# Finding the biaxial strain in the (0001) plane that gives LiNbS3 (R3c) a target mean nearest-neighbour distance

We want to find the biaxial strain in the (0001) plane at which LiNbS3 (R3c) has a mean nearest-neighbour distance of 2.331 Å, give or take 0.001 Å. The runs use PET-MAD-S 1.6 in UPET 0.3.1. The settings available for a run are -4.5, -3, -1.5 and 0 %, and nothing in between.

Running at 0 % first, we obtain 2.343 Å.

We know that stretching a crystal usually moves its atoms apart. With the current value too high, the workflow steps to −3 % and obtains 2.331 Å. The result falls within the tolerance, which completes the search.